# Worked example: the thickness of a film with (100) faces at which HfTiN2 (P4/nmm) reaches a given surface energy

Here the thickness of a film with (100) faces is varied until the surface energy of HfTiN2 (P4/nmm) lies within 0.01 J/m² of 2.68 J/m². Every run uses PBE and the program GPAW. It should be borne in mind that the computations are limited to 4.7, 6.3, 7.8 and 9.4 Å.

At 9.4 Å the calculation gives 2.48 J/m². With the first run made at a limit of the range and its value too low, settings on only one side are left for consideration. 6.3 Å is selected next. The result is 2.62 J/m². The last step went the right way but not far enough, so we go further, to 4.7 Å. This gives 2.68 J/m². We are within the tolerance, so the search is complete.